Goal: a mean nearest-neighbour distance of 1.854 Å ± 0.030 Å among 14 crystals of space group P4mm. Candidates are calculated one by one (WC, SIESTA).

The table gives the known mean atomic mass for every candidate.

| candidate | mean atomic mass (u) |
|---|---|
| ReMoO6 | 47 |
| BaTiS3 | 56 |
| MoTeO6 | 40 |
| BaTiSe3 | 84 |
| Ca2LaGeP | 65 |
| ZnAl3FeNi3 | 47 |
| BaTiO3 | 47 |
| TaNbP2O10 | 35 |
| PbZrO3 | 69 |
| Li2Mg2CS | 18 |
| Sr2H2BrCl | 49 |
| Cu3S2 | 51 |
| YAlInN3 | 45 |
| Al3FeNi3Cu | 47 |

For crystals of space group P4mm, earlier results link a higher mean atomic mass mostly to a larger mean nearest-neighbour distance. The next candidate is picked accordingly.

First: TaNbP2O10, giving 1.624 Å.

Below the target, so a higher mean atomic mass is needed: ReMoO6, at 47 u, gives 1.852 Å.

This crystal is therefore the answer, found after two runs.